### Which biaxial strain in the (0001) plane gives MoS2 (P6_3/mmc) the minimum direct gap I wanted

At what biaxial strain in the (0001) plane does MoS2 (P6_3/mmc) reach a minimum direct gap of 3.217 eV, within 0.020 eV? I worked it out with PBE0 calculations in PySCF. I took the crystal structures from an earlier relaxation with PBE+D3(BJ) and did not relax them again. Runs are only possible at -1, 0, +1 and +2 %, so I'll stick to those.

First I tried 0 %. That gives 3.075 eV. The value is below the target, and with a single point I can't tell the direction, so I tried +2 % next, which gives 2.813 eV. A straight line through the last two runs reaches the target at about -1.1 %. The nearest setting I can use is -1 %, which gives 3.218 eV. This is close enough to 3.217 eV, so no further runs were needed.